This search covers 12 crystals of four elements. We seek an elastic constant C13 of 118.32 GPa within 6.00 GPa. Each candidate is calculated in turn with MACE-MPA-0 in MACE.

Known values of volume per atom from earlier calculations:

| candidate | volume per atom (Å³) |
|---|---|
| ZrFeBC (P4mm) | 10.9 |
| ZrPbSeO2 (P4/mmm) | 19.8 |
| HfTiCrN3 (P3m1) | 9.8 |
| HfTiGe2O6 (P4/mmm) | 12.9 |
| CeCo2SiGe (I4mm) | 15.8 |
| ZnPbBi2O6 (R3) | 14.7 |
| HfTi2V2N5 (R3m) | 9.7 |
| LiLa2ZnTl2 (P-6m2) | 26.1 |
| MgGeSeC (R3m) | 20.3 |
| RbLaAu4O8 (I-4) | 15.1 |
| BeCdPb2As4 (I-42m) | 26.8 |
| Al2B4PN5 (P3m1) | 8.9 |

In earlier results for crystals of four elements, a lower elastic constant C13 mostly comes with a larger volume per atom. Candidates are chosen with this in mind. We start with MgGeSeC. It gives 24.76 GPa. Since this is too low, a crystal with a smaller volume per atom is taken next: HfTiCrN3, with a volume per atom of 9.8 Å³, which gives 166.30 GPa. A linear estimate from the last two results points to a volume per atom near 13.4 Å³. The closest remaining candidate is HfTiGe2O6 (12.9 Å³). Its result is 95.80 GPa. By a straight line through the last two points, the target lies near a volume per atom of 11.9 Å³. We take ZrFeBC, with 10.9 Å³, and obtain 115.15 GPa. The result is close enough to 118.32 GPa, so this is the crystal looked for.